# Setting the mean nearest-neighbour distance of MnFeAs (P4/nmm) by variation of strain along [110] under uniaxial stress

The aim was to find the strain along [110] under uniaxial stress at which the mean nearest-neighbour distance of MnFeAs (P4/nmm) reached 2.3958 Å, within 0.0006 Å. This was determined by calculations with PBE in VASP 6.6.1. No settings other than -1.5, 0, +1.5 and +3 % could be used for the runs.

At 0 %, the initial calculation yielded 2.4002 Å.

The current value was too high, and because stretching a crystal usually moves its atoms apart, the search turned to the side this implied. At -1.5 % the result was 2.3960 Å. As this was within the tolerance, the search stopped at that point.